The 8 candidates are crystals that contain oxygen, and the aim is a band gap of 2.4 eV within 0.1 eV. Calculations use PBE in SIESTA 5.4.2, one candidate per run.

Known formation energy of the candidates, from previous calculations:

```json
[
  {"candidate": "ZnSnO3 (C2/m)", "formation energy (eV/atom)": -1.4898},
  {"candidate": "Ba3ZrTi2O9 (Cmm2)", "formation energy (eV/atom)": -3.3805},
  {"candidate": "LaRu2SbO6 (R3)", "formation energy (eV/atom)": -1.5045},
  {"candidate": "ScAl2InO6 (R3)", "formation energy (eV/atom)": -2.7312},
  {"candidate": "NbAsO5 (Pnma)", "formation energy (eV/atom)": -1.7580},
  {"candidate": "Ca2HfSnO6 (P4/mmm)", "formation energy (eV/atom)": -2.6788},
  {"candidate": "Li5V4O8 (F-43m)", "formation energy (eV/atom)": -2.1652},
  {"candidate": "Ba3SrIn4O10 (P1)", "formation energy (eV/atom)": -2.2135}
]
```

The choice was guided by earlier results for crystals that contain oxygen: where the formation energy is higher, the band gap is mostly smaller. The search starts with LaRu2SbO6, for which a band gap of 0.0 eV is obtained. Since the last value falls short of the target, a candidate with a lower formation energy is chosen. ScAl2InO6 (-2.7312 eV/atom) gives 3.2 eV. From a straight line through the two latest results, a formation energy of about -2.4245 eV/atom is expected to meet the target. Ba3SrIn4O10, with -2.2135 eV/atom, is nearest among the remaining ones. Result: 1.0 eV. A straight line through the last two points meets the target at a formation energy of about -2.5429 eV/atom. Ca2HfSnO6 is taken as nearest, at -2.6788 eV/atom, and gives 2.4 eV. This crystal is the one sought, and the search ends.